This section follows a search for the share of Ge replaced by Si that brings the mean nearest-neighbour distance of Ge3SnO8 (C2/m) to 1.8211 Å, with a tolerance of 0.0010 Å, based on PBE runs in VASP. Runs are available at 0, 33.3, 66.7 and 100 % and at no other settings, which means the setting in question can only be one of these.

Starting at 100 %, the calculation gives 1.8178 Å. The first run sat at one end of the available settings, and its value came out too low. That left settings on one side only, so the search moved to 33.3 %, which gave 1.8606 Å. The runs at 33.3 % and 100 % fall on either side of the target, and a run at 66.7 %, between them, gives 1.8207 Å. The result is within the tolerance of the target, which concludes the search. By interpolation between the runs, exactly 1.8211 Å would fall at about 66.4 %.